Setting the volume per atom of NaVO3 (C2/c) by varying the biaxial strain in the (001) plane

At which biaxial strain in the (001) plane does the volume per atom of NaVO3 (C2/c) reach 14.8 Å³, within 0.1 Å³? Calculations with PBE in SIESTA answer this. Runs can only be done at -2, -1, 0, +1 and +2 %. Nothing in between is available.

The first run, at 0 %, gives 14.6 Å³. So far the result is too low. It is known that stretching a crystal usually gives it more volume. This points to +1 % as the next setting, and it gives 14.8 Å³. That is close enough to the target of 14.8 Å³, so the search stops here after two runs.